The question is which of 10 crystals that contain phosphorus has a density of 3.14 g/cm³, to within 0.08 g/cm³. The density is calculated for one candidate at a time with PBE+D3 in Quantum ESPRESSO.

The mean atomic mass of every candidate is already known and is listed below.

| candidate | structure | mean atomic mass (u) |
|---|---|---|
| Al2B2AsPN2 | P-6m2 | 26.19 |
| NaZnP | P4/nmm | 39.78 |
| CaCd2P2 | P-3m1 | 65.37 |
| AlGaInP3 | P3m1 | 50.74 |
| B4P3N | P-43m | 18.77 |
| AlInP2 | P3m1 | 50.94 |
| RbCaInP2 | P-4m2 | 60.46 |
| BiPO4 | Cmcm | 50.66 |
| GaAlP2 | P3m1 | 39.66 |
| K2AuP | Cmcm | 76.53 |

As a guide: in earlier results for crystals that contain phosphorus, a higher mean atomic mass usually came with a higher density.

1. Starting with AlGaInP3: 3.79 g/cm³.
2. Above target, hence a candidate with a lower mean atomic mass: NaZnP, with 39.78 u, giving 3.61 g/cm³.
3. Too high. Moving to a lower mean atomic mass, we try Al2B2AsPN2 (26.19 u), which gives 2.82 g/cm³.
4. Since that is too low, GaAlP2 is run next for its higher mean atomic mass (39.66 u). It gives 3.21 g/cm³.

That matches the target of 3.14 g/cm³. Search closed after four runs.